Calculations with rev-vdW-DF2 in VASP are used to find which of 10 point defects in crystals that contain tin has a change in volume per atom of 0.73 % to within 0.10 %, treating one candidate at a time.

Values of the distance to the site's neighbours from earlier calculations are available for all candidates and are collected below.

| candidate | crystal structure | defect | mean distance to neighbours (Å) |
|---|---|---|---|
| CuSn5O6 | P4mm | 16.7% N | 1.96 |
| MgSnO3 | R3m | Al-doped, +2% biaxial strain in the (0001) plane, cell of 35 atoms | 2.04 |
| SnPS3 | R-3 | Tl-doped, cell of 30 atoms | 3.23 |
| GeSnSe2 | Pmn2_1 | Te-doped, cell of 32 atoms | 2.97 |
| Sn4Se5S3 | Cm | Bi-doped, cell of 24 atoms | 2.80 |
| GeSnPbC | R3m | 25% Ga | 2.64 |
| PtSiSnC | R3m | 12.5% As | 1.96 |
| SnCl2 | Pnma | Br-doped, cell of 24 atoms | 3.03 |
| Si2GeSnC2 | P3m1 | 25% Ga | 2.30 |
| Ge2SnTe2Se | P3m1 | As-doped, cell of 24 atoms | 2.81 |

Earlier results show a trend for point defects in crystals that contain tin: those with a larger distance to the site's neighbours mostly have a larger change in volume per atom. Candidates are chosen with this in mind. The first candidate is As-doped Ge2SnTe2Se, with a calculated change in volume per atom of -1.49 %. Since the value falls short of the target, the next candidate should have a larger distance to the site's neighbours. The calculation for Br-doped SnCl2, whose distance to the site's neighbours is 3.03 Å, gives 0.77 %. With this result inside the tolerance, the search identifies this crystal as the one sought.